### Screening point defects in crystals that contain silicon for a target maximum gap near the Fermi level

Which crystal should we pick? The candidates are 11 point defects in crystals that contain silicon. The goal is a maximum gap near the Fermi level of 4.0 eV, within 0.1 eV. We compute the maximum gap near the Fermi level of each candidate separately, with PBEsol in VASP 6.6.1.

From earlier calculations, we have the following values of distance to the site's neighbours.

```
candidate   crystal structure                                                             defect  mean distance to neighbours (Å)
BeSiN2                  I-42d                                          S-doped, cell of 32 atoms                           2.0667
Si4Ge5Sn                   Cm                                         Al-doped, cell of 30 atoms                           2.4590
LiInSi2O6                C2/c                                         Ga-doped, cell of 40 atoms                           1.8249
ZnCu2SiSe4                I-4                                         Bi-doped, cell of 32 atoms                           2.7224
Mg2SiGeN4                  Pc                                          C-doped, cell of 32 atoms                           1.9997
HfSiC2                   P3m1                                                            5.56% P                           2.4102
SiO2                     C2/c                                                            8.33% N                           1.7073
SrSiO3       cubic perovskite                                         Ga-doped, cell of 40 atoms                           1.9642
SiC                       R3m  Bi-doped, +2% biaxial strain in the (111) plane, cell of 32 atoms                           2.1702
Si6Ge5Sn                 P3m1                                          P-doped, cell of 36 atoms                           2.4767
Si5Ge3                    R3m                                         Sb-doped, cell of 32 atoms                           2.5704
```

Among point defects in crystals that contain silicon, a larger distance to the site's neighbours mostly goes with a smaller maximum gap near the Fermi level. This guides our choice.

We start with S-doped BeSiN2. The result is 2.5 eV. Since the value is too low, a crystal with a smaller distance to the site's neighbours is chosen next. This is SiO2 with 8.33% N, with 1.7073 Å, and it gives 4.0 eV. That does it. SiO2 with 8.33% N gives 4.0 eV and meets the target of 4.0 eV, after two runs.